At which biaxial strain in the (001) plane does the minimum direct gap of Ba3ZrTi2O9 (P4mm) reach 1.925 eV, within 0.008 eV? This is answered here by calculations with PBE in CP2K. Before these calculations, all structures were relaxed with PBEsol. For reference, the available settings are 0, +0.75, +1.5 and +2.25 %, and no others.

At 0 %, the first calculation yields 2.056 eV. A value above the target at the outermost setting leaves settings on one side only. The next, +1.5 %, yields 1.927 eV. The value is now close enough to 1.925 eV, and the search ends after two runs.